## HfSiO4 (F-43m): adjusting the strain along [110] under uniaxial stress to reach a set uniaxial stress

For HfSiO4 (F-43m), we look for the strain along [110] under uniaxial stress at which the uniaxial stress comes to -0.7 GPa, allowing a deviation of 0.2 GPa. Each run uses PBEsol in the unnamed code. Calculations are available only at the following settings: -2.4, -1.2, +1.2 and +2.4 %.

We begin at -2.4 % and obtain -1.6 GPa.

The value so far is too low. Because more stretching needs more tensile stress, the next setting should lie on the side this indicates, so we try +1.2 %. It gives 0.8 GPa.

A straight line through the last two runs reaches the target at about -1.0 %. The nearest available setting is -1.2 %, which gives -0.8 GPa.

That value lies close enough to the target of -0.7 GPa, and the search stops after three runs.